Calculations with PBEsol in VASP 6.6.1 are used to locate the pressure at which the refractive index of CsCl (CsCl type) reaches 1.780 to within 0.006. Runs are limited to 0, 1.5, 3, 4.5 and 6 GPa, and no intermediate settings are available.

The initial calculation at 4.5 GPa yields 1.824. This is too high, and a single run does not show which way to go, so a second run is made at 1.5 GPa. It gives 1.765.

The runs at 1.5 GPa and 4.5 GPa fall on either side of the target, so we continue at 3 GPa, between them, and find 1.797. None of the available settings gives a result within the tolerance of the target value. The target, 1.780, lies between the results for 1.5 GPa and 3 GPa, which are adjacent settings. The closest result is 1.765, for 1.5 GPa, and a straight line between the two results meets the target at about 2.2 GPa.